Among 10 point defects in crystals that contain sulfur, one with a change in volume per atom of 0.432 %, within 0.100 %, is to be found. Candidates are calculated one at a time with MACE-MPA-0+D3(BJ) in MACE. Earlier calculations give the following values of distance to the site's neighbours for the candidates.

| candidate | crystal structure | defect | mean distance to neighbours (Å) |
|---|---|---|---|
| ZnCdSeS | P3m1 | P-doped, cell of 32 atoms | 2.35 |
| Ga3InS4 | P3m1 | 25% Cl | 2.62 |
| Mo4Se7S | P3m1 | P-doped, cell of 36 atoms | 2.40 |
| In6Te3Se2S | P3m1 | Pb-doped, cell of 48 atoms | 2.81 |
| Mo4Se5S3 | Cm | W-doped, cell of 24 atoms | 2.51 |
| Zn2GaCuS4 | I-42m | 6.25% Br | 2.65 |
| Sn4Se5S3 | Cm | 12.5% Bi | 2.83 |
| MgZnHg2S4 | Pmm2 | 6.25% As | 2.58 |
| WSnSeS3 | P3m1 | Br-doped, cell of 24 atoms | 2.74 |
| In8Te3Se3S2 | P3m1 | 12.5% Si | 2.49 |

The choice was guided by earlier results for point defects in crystals that contain sulfur: where the distance to the site's neighbours is larger, the change in volume per atom is mostly larger as well.

1. P-doped ZnCdSeS is calculated first. Its change in volume per atom comes out as −1.321 %.
2. Since the last value falls short of the target, a candidate with a larger distance to the site's neighbours is chosen. MgZnHg2S4 with 6.25% As (2.58 Å) gives 0.686 %.
3. A linear estimate from the last two results places the target near a distance to the site's neighbours of 2.55 Å. The closest remaining candidate, W-doped Mo4Se5S3 at 2.51 Å, gives 0.479 %.

The crystal sought has been found.